**Finding the pressure that gives Ga2AsP (R3m) a chosen volume per atom**

I want to find the pressure at which Ga2AsP (R3m) has a volume per atom of 21.68 Å³, within 0.03 Å³. For this I use CHGNet 0.3.0 in the chgnet package. For this question I work with the settings 0, 0.5, 1, 1.5 and 2 GPa only, because those are the ones at which a run can be done.

To start, I take 0 GPa and get 22.05 Å³. I have a value that is too high. Because pressure lowers the volume per atom, the next setting to try is 0.5 GPa, and it yields 21.85 Å³. The linear estimate from the last two runs is about 0.93 GPa. The nearest setting I can use is 1 GPa, and there I obtain 21.69 Å³. That is within the tolerance, so I stop here.